We now use SIESTA and AM05 to find out at what biaxial strain in the (001) plane the band gap of GeO2 (rutile) comes to 1.01 eV, allowing a tolerance of 0.01 eV. We are limited to a fixed set of settings here, namely -1, -0.5, 0, +0.5 and +1 %, so no other values can be chosen.

At +1 %, the first run comes out at 0.84 eV. Because the first run was already at an extreme setting and came out too low, only settings in the other direction remain. We therefore move to +0.5 %, which gives 0.87 eV.

The last step went the right way but not far enough, so we go further, to -0.5 %. This gives 0.96 eV. If we draw a straight line through the last two results, it meets the target at roughly -1.06 %. We therefore run at -1 %, the closest available setting, and get 1.01 eV. That is close enough to the target of 1.01 eV, and we can stop.